## GaAlAs2 (P-4m2): locating a target volume per atom as a function of biaxial strain in the (001) plane

For GaAlAs2 (P-4m2), the biaxial strain in the (001) plane yielding a volume per atom of 22.980 Å³ to within 0.040 Å³ is sought. GFN1-xTB calculations with tblite 0.8.0 are used for this purpose. Runs could be performed at -2, -1, 0, +1 and +2 % only.

A value of 22.802 Å³ results from the initial calculation at 0 %. +1 % was tried next, because the value so far was too low and stretching a crystal usually gives it more volume. It gave 22.991 Å³. With this value, the target of 22.980 Å³ is reached within the tolerance after two runs, and the search was stopped. By interpolating between the calculated points, a value of precisely 22.980 Å³ is expected near +0.94 %.